**Search among crystals that contain zirconium for a given density**

Among 10 crystals that contain zirconium, the search looks for a density of 6.8 g/cm³, within 0.2 g/cm³. Each candidate is calculated in turn with PBEsol in ABINIT.

Already available for all candidates is the mean atomic mass:

```
candidate,structure,mean atomic mass (u)
ZrB12,Fm-3m,17.00
PbZrO3,P4mm,69.28
ZrHfTi2O8,I-4,41.12
ZrSi2O6,C2,27.04
ZrPt,CsCl type,143.15
ZrCo2Si2,I4/mmm,53.05
ZrTiPb2O6,P4mm,64.95
ZrHf2TiSe8,P-42m,93.99
ZrTiSn2O6,P4mm,47.25
Ba2ZrTiO6,Amm2,50.97
```

Earlier results for crystals that contain zirconium show that those with a higher mean atomic mass mostly have a higher density. This guides the choice here. ZrTiSn2O6 is run first and yields 5.9 g/cm³. That is too low, so a crystal with a higher mean atomic mass is next: ZrCo2Si2, at 53.05 u. It gives 6.7 g/cm³. This crystal is the one looked for, found after two runs.